Goal: among 14 crystals of four elements, find one with a net spin moment per atom of 0.286 μB, within 0.050 μB. Net spin moment per atom is calculated one candidate at a time with PBE in FLEUR MaX-R8.1. The crystal structures used here had been relaxed with PBEsol. Earlier calculations supply density of states near the Fermi level for all candidates, listed below.

| candidate | DOS within 0.2 eV of the Fermi level (states/eV per atom) |
|---|---|
| BaZrFe2O6 (P4/mmm) | 0.522 |
| LaCoAsO (P4/nmm) | 0.320 |
| AlCoNiRu (F-43m) | 0.954 |
| MnInNiIr (F-43m) | 0.618 |
| Li2TiNiS4 (P2/m) | 0.511 |
| MnCrBiP (P3m1) | 0.700 |
| NbCrCN (R3m) | 0.352 |
| FeCoNiPt (P2/m) | 0.848 |
| FeWMoB2 (Cmmm) | 0.500 |
| MnInFeCo (F-43m) | 1.265 |
| Ta2Nb2CrN5 (C2/m) | 0.400 |
| ZrVIrSi2 (I-4m2) | 0.632 |
| VCuTeO (P4/nmm) | 0.467 |
| Ba2NbFeO6 (P4/mmm) | 0.253 |

Among crystals of four elements, earlier results link a higher density of states near the Fermi level to a larger net spin moment per atom in most cases. The search uses this to pick the next candidate.

First candidate: FeWMoB2. Net spin moment per atom: 0.344 μB. The result is above target, so VCuTeO, with a lower density of states near the Fermi level of 0.467 states/eV per atom, is next. It gives 0.522 μB. The result for VCuTeO moved away from the target, against the rule of thumb. Density of states near the Fermi level is not all that counts. Result too high. Next candidate LaCoAsO, density of states near the Fermi level 0.320 states/eV per atom, lower than before. Result 0.125 μB. The last two points, joined by a straight line, reach the target at density of states near the Fermi level ≈ 0.380 states/eV per atom. Next Ta2Nb2CrN5 (0.400 states/eV per atom): 0.253 μB. This crystal is the one the search was looking for.